Finding the biaxial strain in the (0001) plane that gives Sb (R-3m) a chosen volume per atom

At which biaxial strain in the (0001) plane does the volume per atom of Sb (R-3m) come to 30.815 Å³? The tolerance is 0.030 Å³. To answer this, I ran WC calculations in SIESTA. Results can be computed for 0, +0.75, +1.5 and +2.25 %, but not for any other setting.

At 0 %, the first run gives 30.416 Å³. So far the result is too low. Since stretching a crystal usually gives it more volume, the next setting should be +0.75 %. The run with +0.75 % gives 30.613 Å³.

The last two runs define a straight line. This line reaches the target at roughly +1.52 %. The run at the nearest setting, +1.5 %, gives 30.825 Å³. This is within the tolerance. The search is complete.